In this search, the setting that changes is the biaxial strain in the (001) plane, and the goal is a volume per atom of 12.192 Å³ for TiMoN (I4_1md), within 0.005 Å³. All runs use PBE in VASP. The calculations can only be carried out at a fixed set of settings, namely -1.6, -0.8, 0, +0.8 and +1.6 %.

The first run, at 0 %, gives 12.203 Å³. The value so far is too high. Since stretching a crystal usually gives it more volume, the next setting to try is −0.8 %, on the side this points to. It gives 12.191 Å³. This result is within the tolerance, which brings the search to an end. If we interpolate between the runs, the setting for exactly 12.192 Å³ comes out at about −0.733 %.